Candidates are taken from 10 crystals of space group I-4m2 that contain nitrogen and calculated one by one with UPET 0.3.1 at the PET-OMAD-S level, until one has a longitudinal speed of sound within 0.100 km/s of 5.105 km/s. Values of the mean nearest-neighbour distance, known from earlier calculations, are:

```
candidate,mean nearest-neighbour distance (Å)
GaIn2N3,2.06
Al2GaIn2N5,1.99
Ga3As2N,2.24
AlSnBrN2,2.03
Al2InSbN2,2.10
Al3PN2,2.00
AlIn2Sb2N,2.44
ScAl2In2N5,2.01
In3As2N,2.43
Al3As2N,2.21
```

Among crystals of space group I-4m2 that contain nitrogen, a larger mean nearest-neighbour distance has mostly gone with a lower longitudinal speed of sound in earlier results, and the search uses this. For GaIn2N3, the first candidate, the calculation gives 5.804 km/s. This is too high, so a crystal with a larger mean nearest-neighbour distance is next: Al3As2N, with 2.21 Å. It gives 6.337 km/s. With Al3As2N, the search moved away from the target, showing that mean nearest-neighbour distance is not all that counts. Since the value is above the target, In3As2N is chosen for its larger mean nearest-neighbour distance (2.43 Å). Result: 4.262 km/s. Too low. Next candidate with a smaller mean nearest-neighbour distance: Ga3As2N (2.24 Å), result 5.162 km/s. Search complete: this crystal meets 5.105 km/s.